Using MACE at the MACE-MPA-0 level, we looked for a crystal among 8 crystals of three elements whose formation energy is -1.2506 eV/atom, within 0.1000 eV/atom, one calculation at a time.

Earlier calculations give the volume per atom of each candidate:

| candidate | structure | volume per atom (Å³) |
|---|---|---|
| LaScO3 | P-3m1 | 13.9 |
| NiAgMo2 | Pmm2 | 15.0 |
| HfTiN | Cmmm | 14.0 |
| EuPtGe3 | I4mm | 20.7 |
| In3Cu3Sn2 | Pmm2 | 21.5 |
| NaNbO3 | Amm2 | 13.1 |
| TiNbO4 | Pnc2 | 11.5 |
| Ta2FeRu | P4/mmm | 15.1 |

For crystals of three elements, earlier results show that a larger volume per atom mostly goes with a higher formation energy. The choice of candidate follows this.

The first candidate is NaNbO3, with a formation energy of -2.5686 eV/atom.

Too low. A larger volume per atom should help, so Ta2FeRu (15.1 Å³) comes next, giving -0.2648 eV/atom.

Linearly, the target should lie at a volume per atom of about 14.2 Å³. The nearest remaining crystal is HfTiN (14.0 Å³), which gives -1.3155 eV/atom.

This crystal matches the target of -1.2506 eV/atom, and the search stops.